**Finding a target formation energy among crystals that contain zinc**

This section describes a search among 9 crystals that contain zinc for a formation energy of −0.794 eV/atom, allowing 0.090 eV/atom. Candidates are calculated one at a time with HSE06 in VASP.

The table below lists the volume per atom of each candidate, as known from earlier calculations.

```
candidate          volume per atom (Å³)
Zn3TeS2 (Cmc2_1)                   22.6
ZnBeS2 (I-42d)                     16.9
Mg4ZnCdO6 (P-3m1)                  10.0
ZnAgAsO4 (I-4)                     15.2
ZnGeO3 (R-3)                        9.9
MgZn3Cd2S6 (P31m)                  22.2
ZnSnSb2 (I-42d)                    31.5
ZnSiO3 (Amm2)                      13.1
Zn3SnO (Pm-3m)                     15.9
```

Earlier results for crystals that contain zinc show that those with a larger volume per atom mostly have a higher formation energy. We use this to guide the choice among the candidates.

1. Our first calculation is for ZnSnSb2, and the result is −0.122 eV/atom.
2. This is too high, so the next candidate should have a smaller volume per atom. We take Zn3TeS2, with a volume per atom of 22.6 Å³, and obtain −0.798 eV/atom.

This value lies within the tolerance of the target, so this crystal is the one we were looking for.